# Matching a required transverse speed of sound within crystals of four elements

This entry records a search among 12 crystals of four elements for one with a transverse speed of sound of 3.61 km/s, within 0.09 km/s. Candidates are calculated one after another with SevenNet-0, using SevenNet. Earlier calculations give the following mean nearest-neighbour distance for the candidates:

```
candidate    structure  mean nearest-neighbour distance (Å)
LuFeAg2O4         C2/m                                 2.09
AlGa3In2Sb6       P3m1                                 2.73
VMnAlCo          F-43m                                 2.51
Sr2TiMnO6        Fm-3m                                 2.10
Sc2AlCu3O6        C2/m                                 1.90
Hf2SiGeO8         C2/m                                 1.88
TiTaVN3            P-6                                 2.03
Sc2Al2GaP5        Imm2                                 2.41
Na8GeSnO6           P1                                 2.15
Zn3Ga2GeO8          Cm                                 1.95
AlGa3Bi2As2         Cm                                 2.55
CrW3C2N2          Fmm2                                 2.11
```

Among crystals of four elements, a larger mean nearest-neighbour distance has mostly gone with a lower transverse speed of sound in earlier results. The search uses this to pick the next candidate.

First, AlGa3In2Sb6 is calculated: 1.62 km/s. The result falls short of the target, so a crystal with a smaller mean nearest-neighbour distance is needed. TiTaVN3, with 2.03 Å, gives 2.87 km/s. The value is below the target. The next candidate has a smaller mean nearest-neighbour distance: Hf2SiGeO8, at 1.88 Å, which gives 3.88 km/s. On a linear estimate, the target corresponds to a mean nearest-neighbour distance near 1.92 Å. Among the remaining crystals Sc2AlCu3O6 is closest, at 1.90 Å, and its result is 3.30 km/s. The search ended without a match. Going by the results so far and the rule that guided the search, the wanted crystal should have a mean nearest-neighbour distance between 1.88 Å and 1.90 Å, but none of the untried candidates falls within that range. The closest result was that of Hf2SiGeO8, at 3.88 km/s.